## Which of the films that contain scandium has the band gap we need

The question was which of 15 films that contain scandium has a band gap of 1.17 eV, to within 0.10 eV. I calculated the band gap for one candidate at a time with r2SCAN in the unnamed code. The candidates' mean nearest-neighbour distances, from calculations done earlier, are set out in this table:

```
candidate          crystal structure                     film  mean nearest-neighbour distance (Å)
ScInS2(11-20)               P6_3/mmc                    9.2 Å                               2.6099
Sc4GaPt3(11-20)                 R-3m                    6.9 Å                               2.7414
Sc4InN5(100)                    C2/m                   13.8 Å                               2.1295
Sc5NiAg4(110)                 P4/mmm                    9.3 Å                               2.7564
Sc2InCu3O6(11-20)                  –  10 Å, In at the surface                               1.8699
ScZnGaO4(11-20)                  R3m                    4.9 Å                               1.9077
Y2ScGaN4(010)                     Cm                    6.5 Å                               2.0143
Sc3AuRu2(101)                 P4/mmm                   12.3 Å                               2.6795
YSc2N3(001)                     Cmcm                    4.7 Å                               2.1364
Sc6In2O(111)                   Fm-3m                    5.1 Å                               2.4358
ScTaO4(010)                     P2/c                    5.7 Å                               1.9132
Sc2TeS2(010)                    Immm                    7.6 Å                               2.5833
ScInN2(11-20)                   R-3m                   11.5 Å                               2.1898
ScIn3C3(11-20)                 P-6m2                    9.5 Å                               2.1594
Mg2Sc6O(111)                   Fm-3m                   20.8 Å                               2.4390
```

For films that contain scandium, previous results suggest that where the mean nearest-neighbour distance is larger, the band gap is mostly smaller. I let that guide the search. Sc6In2O(111) was calculated first and gave a band gap of 0.00 eV. The value falls short, which calls for a smaller mean nearest-neighbour distance. ScIn3C3(11-20), with 2.1594 Å, gave 0.00 eV. That is too low, so the next candidate had a smaller mean nearest-neighbour distance: Sc2InCu3O6(11-20), at 1.8699 Å. It gave 1.12 eV. This crystal fits the target, so no further candidates needed checking.